In this part I wanted to find out which of 10 point defects in crystals that contain sulfur has a change in volume per atom of -2.8 %, within 0.2 %. I calculated the change in volume per atom for one candidate at a time with PBE+D3(BJ) in GPAW 26.7.0. The table below lists the distance to the site's neighbours of each candidate, taken from earlier calculations.

| candidate | crystal structure | defect | mean distance to neighbours (Å) |
|---|---|---|---|
| ZnCu5Te2S4 | P3m1 | 8.33% P | 2.21 |
| CuBiSCl2 | Cmcm | 25% Br | 2.92 |
| In2SeS | P-6m2 | Cd-doped, cell of 32 atoms | 2.66 |
| NbS2 | R3m | 7.14% Cl | 2.54 |
| HfS2 | CdI2 type | 8.33% N, +3% biaxial strain in the (0001) plane | 2.07 |
| Mo4Se5S3 | Pm | 20% As | 2.54 |
| TaMoS4 | P-6m2 | 25% Sb | 2.60 |
| GeSnSe3S | P3m1 | Bi-doped, −1.6% biaxial strain in the (0001) plane, cell of 24 atoms | 2.73 |
| Ga4TeSe2S | P3m1 | Sb-doped, cell of 32 atoms | 2.65 |
| MoS2 | P6_3/mmc | Cl-doped, cell of 24 atoms | 2.50 |

My choice was guided by a trend in earlier results for point defects in crystals that contain sulfur: those with a larger distance to the site's neighbours mostly also have a larger change in volume per atom.

1. For Mo4Se5S3 with 20% As, the first candidate, I got a change in volume per atom of -1.8 %.
2. Since the result was above the target, I moved to a smaller distance to the site's neighbours and tried Cl-doped MoS2 (2.50 Å), which gave 0.0 %.
3. For Cl-doped MoS2, the value went in the wrong direction, which shows that the distance to the site's neighbours alone does not decide the result. I kept on with the search. Because the result was too high, I looked for a smaller distance to the site's neighbours and chose ZnCu5Te2S4 with 8.33% P at 2.21 Å. I got -0.3 %.
4. The value was too high. I therefore picked HfS2 with 8.33% N, with a smaller distance to the site's neighbours of 2.07 Å, and got -2.8 %.

So this is the crystal I was searching for, and I stopped at this point.